## Finding the pressure that gives GeO2 (rutile) a chosen minimum direct gap

At which pressure does the minimum direct gap of GeO2 (rutile) reach 3.857 eV, within 0.040 eV? Calculations with r2SCANh in the unnamed plane-wave code answer this. Before the calculations, all structures were relaxed with PBEsol. The possible settings are 0, 5, 10 and 15 GPa. Values between them were not calculated.

The search starts at 0 GPa. This gives 3.288 eV. A result that is too low at an extreme setting leaves settings on one side only. The search therefore continued with 5 GPa. This run gave 3.565 eV. A linear estimate from the last two runs puts the target near 10.3 GPa. The closest setting is 10 GPa, which gives 3.831 eV. This is within the tolerance, and the search ended.